For MgZnAl4O8 (F-43m), which biaxial strain in the (001) plane gives a minimum direct gap of 4.256 eV? A result within 0.020 eV counts. We find out with PBEsol in VASP. The calculations can be done at 0, +1.2, +2.4 and +3.6 %. No other settings are available.

At 0 %, the first run gives 4.421 eV. Since the first setting was at the end of the list and gave a value that is too high, the remaining settings all lie on one side. We take +1.2 %. The result is 4.308 eV. The last step helped but did not reach the target. We go further, to +2.4 %. It gives 4.192 eV. The target of 4.256 eV is bracketed by +1.2 % and +2.4 %, which are neighbouring settings. Both results still fall outside the tolerance. We report +1.2 % as the closest, with 4.308 eV. If we draw a straight line between the two results, the target sits at about +1.7 %.